At which pressure does the mean nearest-neighbour distance of TiTaN2 (P-6m2) attain 2.140 Å, within a tolerance of 0.001 Å? This question is addressed by PET-MAD-S 1.6 calculations in UPET 0.3.1. In the present work, only the settings 0, 2, 4 and 8 GPa were accessible to calculation.

At 4 GPa, the first result is 2.150 Å.

The value obtained so far is too high. Since pressure usually brings the atoms closer together, the next run used 8 GPa, which gave 2.140 Å.

With this result inside the tolerance, the search is complete after two runs in total.